Calculations with PBE+D4 in VASP 6.6.1 are used to find the thickness of a hydrogen-capped film with (10-10) faces at which SiC (wurtzite) attains a band gap of 2.96 eV, to within 0.02 eV. The calculations start from structures that had already been relaxed with PBEsol. Calculations are available only at the settings 8, 10.7, 13.3 and 16 Å.

Starting at 13.3 Å, the calculation returns 2.60 eV. This value is too low, and a single run does not show which direction to take, so a second run is made at 16 Å. It gives 2.52 eV. Reversing the direction of the last step, the next run at 10.7 Å gives 2.73 eV. The last step did not go far enough, so 8 Å follows, with a result of 2.96 eV. With 2.96 eV at 8 Å, the target of 2.96 eV is reached after four runs.